Finding the biaxial strain in the (10-10) plane that gives AlGaIn2O6 (R3) a chosen mean nearest-neighbour distance

We want to find the biaxial strain in the (10-10) plane at which AlGaIn2O6 (R3) has a mean nearest-neighbour distance of 1.9824 Å, give or take 0.0006 Å. To do so, we run calculations with PBEsol in the unnamed plane-wave code. The calculations can only be carried out at a fixed set of settings, namely 0, +1.5, +3 and +4.5 %.

We begin at 0 %, which gives 1.9760 Å. With the current result too low, physics offers a clear hint: stretching a crystal usually moves its atoms apart. Following that hint, the search moves to +1.5 %, which gives 1.9825 Å. The value now falls within the accepted range around the target, so the search is complete after two runs. An interpolation between the runs suggests that the value would be exactly 1.9824 Å at about +1.48 %.